## Which of the crystals of 5 elements has the wanted band gap

Among 10 crystals of 5 elements, one with a band gap of 1.932 eV is wanted. Results within 0.100 eV count as a match. The band gap comes from HSE06@PBE calculations in GPAW, done for one candidate after another. The structures used here come from an earlier relaxation with PBEsol.

The table below shows the known mean atomic mass of each candidate.

```json
[
  {"candidate": "CsRbSiI5Br", "structure": "Imm2", "mean atomic mass (u)": 107},
  {"candidate": "Na2Li2Ta3NbO12", "structure": "R3", "mean atomic mass (u)": 44},
  {"candidate": "Na6AsPSe4S4", "structure": "P1", "mean atomic mass (u)": 43},
  {"candidate": "SrCaLi4Nb4O14", "structure": "Amm2", "mean atomic mass (u)": 31},
  {"candidate": "HfSi2Ge2Sn3O16", "structure": "Pmm2", "mean atomic mass (u)": 41},
  {"candidate": "Al3Ga2InAs4P2", "structure": "P1", "mean atomic mass (u)": 58},
  {"candidate": "ZrHfSn2Pb4O12", "structure": "Amm2", "mean atomic mass (u)": 76},
  {"candidate": "BaGaBO3F2", "structure": "P6_3/m", "mean atomic mass (u)": 38},
  {"candidate": "ZrHfSi3GeN8", "structure": "Pm", "mean atomic mass (u)": 38},
  {"candidate": "Lu2TaNbSi4O16", "structure": "P-4m2", "mean atomic mass (u)": 41}
]
```

The choice of candidate follows earlier results. For crystals of 5 elements, the band gap mostly falls as the mean atomic mass rises.

The search begins with HfSi2Ge2Sn3O16. Its band gap is 3.570 eV. This is too high. The next choice is Al3Ga2InAs4P2, which has a higher mean atomic mass of 58 u. Its result is 1.936 eV. The result lies within the tolerance. This crystal is the answer, found after two runs.